# Finding the biaxial strain in the (0001) plane at which KAlSiO4 (P31c) reaches a target volume per atom

At which biaxial strain in the (0001) plane does the volume per atom of KAlSiO4 (P31c) reach 14.02 Å³, within 0.04 Å³? We answer this with PBEsol calculations in VASP. The available runs cover -3, -2, -1 and 0 %, and no other settings.

At 0 %, the first calculation gives 14.49 Å³. So far the value is too high. Since stretching a crystal usually gives it more volume, the next run uses -1 %, which gives 14.24 Å³. A linear estimate based on the last two runs points to about -1.9 %. We take the nearest available setting, -2 %, which gives 14.01 Å³. This is within the tolerance, so the search ends here.